Calculations with LDA, run in SIESTA 5.4.2, are made one candidate at a time to find which of 12 crystals that contain aluminium reaches an effective hole mass of 1.62 mₑ, within 0.06 mₑ. Before these calculations, all structures were relaxed with PBEsol. Earlier calculations give the band gap for every candidate, as shown in the table.

```
candidate     structure  band gap (eV)
Al2SbAs             R3m          0.430
Al3InSb4          P-4m2          0.902
Al3Ga2As3P2          Cm          1.402
AlGaInAs3          Imm2          0.447
Al3Ga2SbAs4       I-4m2          0.837
MgAlGaO4           Imma          3.896
Al5Ga2InN8           Cm          2.897
Al3GaSb4          P-4m2          0.828
SrZrAl2O6        P4/mmm          1.694
AlBP2             P-4m2          0.551
ScAlGa2N4         P-42m          2.653
Al3GaInAs2P3         Pm          0.960
```

Earlier results indicate that, for crystals that contain aluminium, the effective hole mass is mostly larger where the band gap is larger. The choice of candidates follows this pattern.

1. First in line is Al3Ga2As3P2, with a calculated value of 0.22 mₑ.
2. The result lies below the target. The next candidate therefore has a larger band gap: MgAlGaO4, at 3.896 eV, which gives 1.61 mₑ.

This crystal meets the target within the tolerance, which ends the search after two runs.